At which pressure does the mean nearest-neighbour distance of Mn3Al6NiCu2 (P2/m) come to 2.5483 Å, within 0.0020 Å? Calculations with PBE in VASP give the answer. Calculations are available only at the following settings: 0, 1.5, 3, 4.5 and 6 GPa.

A first calculation at 0 GPa yields 2.5576 Å. The value so far is too high. Since pressure usually brings the atoms closer together, the next run moves to 3 GPa, which gives 2.5383 Å.

From a linear estimate based on the last two runs, the target should lie at about 1.4 GPa. Running at 1.5 GPa, the closest available setting, gives 2.5477 Å. This meets the target within the tolerance. In total the search took three runs.